Locating the biaxial strain in the (0001) plane at which Al2GaSb2As (P3m1) attains a given volume per atom

We seek the biaxial strain in the (0001) plane at which the volume per atom of Al2GaSb2As (P3m1) equals 27.01 Å³ to within 0.04 Å³. The calculations use SevenNet-0 as implemented in SevenNet. Runs are limited to -2.25, -1.5, -0.75 and 0 %, and no intermediate settings are available.

We begin at 0 %, which gives 27.75 Å³.
Physically, stretching a crystal usually gives it more volume. As the value so far is too high, the next run was made with -1.5 %, which yields 27.24 Å³.
A straight line through the last two runs reaches the target at about -2.18 %. The nearest available setting is -2.25 %, which gives 26.99 Å³.
The target value is thus reached within the tolerance, and the search ends at this point.